# Tuning the mean nearest-neighbour distance of HfC (rock salt) by share of C replaced by N

The goal is a mean nearest-neighbour distance of 2.291 Å for HfC (rock salt), within 0.003 Å. We vary the share of C replaced by N and calculate with PET-OMAD-S in UPET. Calculations are available only at 0, 25, 50, 75 and 100 %.

We start at 75 %. This gives 2.262 Å. The result is too low. To find the direction, we run at 100 % and obtain 2.248 Å. A linear estimate from the last two runs gives about 23 %. We run at 25 %, the closest setting, and obtain 2.290 Å. The target is reached within the tolerance. In total, three runs were made.